**Matching a target mean nearest-neighbour distance among crystals of four elements**

Using vdW-DF-cx in SIESTA 5.4.2, we calculate the mean nearest-neighbour distance of 10 crystals of four elements one after another until one reaches 2.122 Å within 0.030 Å.

The table collects the mean atomic mass of the candidates, which we know before starting.

| candidate | mean atomic mass (u) |
|---|---|
| MgZn2Sn3O6 (P3m1) | 50.60 |
| Zr2HfTi3H6 (Pm) | 42.55 |
| HfTaMoC3 (C2/c) | 81.90 |
| AlGaB2N4 (Amm2) | 21.79 |
| In6Sb3As2P (Cm) | 102.92 |
| Hf2TaNbSi4 (Pmmm) | 92.90 |
| Y6Tl2SiC (Fm-3m) | 98.23 |
| AlIn2BSb4 (P-4m2) | 94.31 |
| Pt4Te3Se3S2 (P3m1) | 122.01 |
| Ca2LuTaO6 (P4/mmm) | 53.21 |

Earlier results for crystals of four elements show that those with a higher mean atomic mass mostly have a larger mean nearest-neighbour distance, and this trend guides the choice among the candidates.

1. The first candidate, Zr2HfTi3H6, gives 1.906 Å.
2. The value falls short of the target, and we choose Ca2LuTaO6, whose mean atomic mass is higher at 53.21 u. It gives 2.142 Å.

The result identifies this crystal as the one sought.